At which strain along [1-100] under uniaxial stress does the volume per atom of HfTeSe (P3m1) reach 26.95 Å³, within 0.05 Å³? Calculations with PBE+D3(BJ) in VASP answer this question. Calculations can only be run at -3, -1.5, 0, +1.5 and +3 %.

The search begins at -1.5 %, which gives 26.21 Å³.

So far the value is too low. Since stretching a crystal usually gives it more volume, the next setting lies on the side that corrects this, and +1.5 % gives 26.72 Å³.

From a linear estimate through the last two runs, the target lies at about +2.9 %. The closest setting, +3 %, gives 26.97 Å³.

With this, the search is complete after three runs.